Finding the pressure at which VB2 (P6/mmm) reaches a target Fermi velocity

At what pressure is the Fermi velocity of VB2 (P6/mmm) 5.17 ×10⁵ m/s, to within 0.01 ×10⁵ m/s? We find out with PBEsol calculations in Quantum ESPRESSO. Runs are possible only at 0, 5, 10 and 15 GPa.

The first run, at 0 GPa, gives 5.07 ×10⁵ m/s. The first run uses the setting at one end of the range and gives a value that is too low. Only settings on one side remain, so 10 GPa comes next. It gives 5.27 ×10⁵ m/s.

A straight line through the last two results puts the target at roughly 5.0 GPa. At 5 GPa, the nearest setting available, the value is 5.17 ×10⁵ m/s. That is within the tolerance. The search ends after three runs.